## Crystals of two elements screened for a target minimum direct gap

Here the question is which of 9 crystals of two elements reaches a minimum direct gap of 1.568 eV within 0.100 eV, answered by calculating one candidate at a time with r2SCAN+D3(BJ) in VASP. The formation energy of each candidate, known from earlier calculations, is listed in the following table.

```
candidate     structure  formation energy (eV/atom)
NbF5               I4/m                     -3.2694
Mg2Si      antifluorite                     -0.2046
Mg3P2             P-3m1                     -0.7982
WSe2           P6_3/mmc                     -0.6136
BeBr2              Ibam                     -1.3175
P2S3             P2_1/c                     -0.2503
SnC            P6_3/mmc                      1.2843
WS3              P4/ncc                     -0.4568
ScCl3               R-3                     -2.4824
```

The choice of candidates was guided by earlier results for crystals of two elements, in which those with a higher formation energy mostly show a smaller minimum direct gap.

For WS3, the first candidate, the result is 1.077 eV. Since the value falls short, a candidate with a lower formation energy comes next. That is Mg3P2 (-0.7982 eV/atom), which gives 2.654 eV. From a straight line through the two most recent results, the target corresponds to a formation energy of roughly -0.5631 eV/atom. The nearest remaining candidate, WSe2 (-0.6136 eV/atom), gives 1.607 eV. The search thus ends with this crystal, which meets the target within the tolerance.